# Finding the strain along [0001] under uniaxial stress that gives Li3As (P6_3/mmc) a chosen mean nearest-neighbour distance

I want to find the strain along [0001] under uniaxial stress at which Li3As (P6_3/mmc) has a mean nearest-neighbour distance of 2.5760 Å, within 0.0020 Å. For this I use PBEsol in GPAW. For this question I work with the settings 0, +1, +2 and +3 % only, because those are the ones at which a run can be done.

To start, I take 0 % and get 2.5444 Å. The current result is too low. I use the fact that stretching a crystal usually moves its atoms apart, so +2 % is the natural next step. It gives 2.5656 Å. From a straight line through the two latest points I estimate about +3.0 %. So I run at +3 %, the nearest setting available, and find 2.5748 Å. That meets the target 2.5760 Å within the tolerance, and I stop.

For reference, here are all of these runs in the order I carried them out.

```
strain (%)  mean nearest-neighbour distance (Å)
0                                        2.5444
2                                        2.5656
3                                        2.5748
```